The goal is a minimum direct gap of 1.8 eV, within 0.1 eV, found among 11 sheets that contain selenium. The minimum direct gap of each candidate is calculated in turn with LDA in CP2K 2026.2.

From earlier calculations, we already know the mean nearest-neighbour distance of every candidate. The table lists them.

| candidate | form | mean nearest-neighbour distance (Å) |
|---|---|---|
| Sc2Sb2Te2SeS3 | single layer | 2.65 |
| BiAs3Te4Se2 | single layer | 2.80 |
| Ga3Te2Se | 2 layers | 2.49 |
| GaInSe2 | turned 180°, Se over Se | 2.54 |
| Bi2As2Te5Se | single layer | 2.80 |
| YBiSe2S | 2 layers | 2.75 |
| Sc2Bi2Te5Se | single layer | 2.84 |
| Ga2SeS | parallel, Se over S | 2.38 |
| In2SeS | parallel, S over a hollow | 2.56 |
| BiSb3Te5Se | single layer | 2.95 |
| Al2SeS | 2 layers | 2.36 |

The choice is guided by earlier results for sheets that contain selenium. There, crystals with a larger mean nearest-neighbour distance mostly had a smaller minimum direct gap.

Candidate one is Al2SeS, which gives 2.4 eV. That is too high, so next is a crystal with a larger mean nearest-neighbour distance. This is In2SeS, at 2.56 Å, and it gives 1.2 eV. Drawing a straight line through the last two results, the target should lie near a mean nearest-neighbour distance of 2.46 Å. The closest remaining candidate is Ga3Te2Se (2.49 Å), which gave 1.3 eV. Since the result is too low, we turn to Ga2SeS, which has a smaller mean nearest-neighbour distance (2.38 Å). It gives 1.9 eV. That fits the target of 1.8 eV. The crystal is found after four runs.